Calculations with PBE in GPAW are used to determine the share of Si replaced by Ge at which the formation energy of Si5C3 (P-43m) equals 0.568 eV/atom, within 0.010 eV/atom. Runs can be performed at 0, 40, 60, 80 and 100 %, and at no other setting.

The search starts at 0 %, with a result of 0.174 eV/atom. The first run used the extreme setting at one end of the available range, and its value was already too low. Only settings on one side of it could therefore raise the value, and the next run used 40 %, which gave 0.370 eV/atom. The linear estimate from the last two runs is about 80 %. The run is made at 80 %, the nearest available setting, and gives 0.565 eV/atom. This meets the target within the tolerance. In total, three runs were needed.